**A target minimum direct gap among sheets that contain molybdenum**

Our search covers 8 sheets that contain molybdenum. The target is a minimum direct gap of 1.52 eV with a tolerance of 0.01 eV. Each step is one calculation with r2SCAN+rVV10 in the unnamed plane-wave code.

We start from values found in earlier calculations. The following table gives the mean nearest-neighbour distance for each candidate.

| candidate | form | mean nearest-neighbour distance (Å) |
|---|---|---|
| MoSe2 | 2 layers | 2.5269 |
| WMoTe4 | single layer | 2.7197 |
| MoTe2 | single layer | 2.7192 |
| CrW2MoO12 | single layer | 1.7267 |
| MoO3 | single layer | 1.7539 |
| MoTeS | single layer | 2.5207 |
| MoTe4Br | 2 layers | 2.7552 |
| WMoSe4 | 2 layers | 2.5263 |

In earlier results for sheets that contain molybdenum, crystals with a larger mean nearest-neighbour distance mostly show a smaller minimum direct gap. The choice of candidate follows this trend.

1. Our first calculation is for WMoTe4. The minimum direct gap is 1.17 eV.
2. Too low. To bring the value up, we move to a smaller mean nearest-neighbour distance. The next candidate is MoTeS with 2.5207 Å, and it gives 1.52 eV.

This is within the tolerance of the target, so this crystal is the one we were looking for.